The aim is to find the biaxial strain in the (010) plane that brings the volume per atom of MgPb2TeSe2 (Imm2) to 26.968 Å³, within 0.070 Å³. This is done by a sequence of calculations with PBEsol in VASP. The settings open to calculation are restricted to -1.5, -0.75, 0, +0.75 and +1.5 %.

The starting point is +0.75 %, for which 28.081 Å³ is found.
Because the current result is too high and stretching a crystal usually gives it more volume, the search proceeds to 0 %. The value found there is 27.711 Å³.
A linear estimate from the last two runs places the target at about −1.51 %. The run is therefore made at −1.5 %, the nearest available setting, and yields 26.979 Å³.
With this result the target of 26.968 Å³ is reached within the tolerance, and the search is ended.